For FePd3 (Cu3Au type), the biaxial strain in the (110) plane is sought that brings the density to 10.300 g/cm³, within 0.020 g/cm³, using PBE calculations in SIESTA 5.4.2. Only the settings 0, +0.8, +1.6 and +2.4 % can be computed.

The search starts at 0 %, which gives 10.604 g/cm³. The value so far is too high. Since stretching a crystal usually lowers its density, the next run uses +0.8 %, which gives 10.527 g/cm³. Right direction, not far enough. The run at +2.4 % gives 10.287 g/cm³. The result lies close enough to 10.300 g/cm³, within the tolerance, and the search is complete. Interpolating between the runs places exactly 10.300 g/cm³ at about +2.313 %.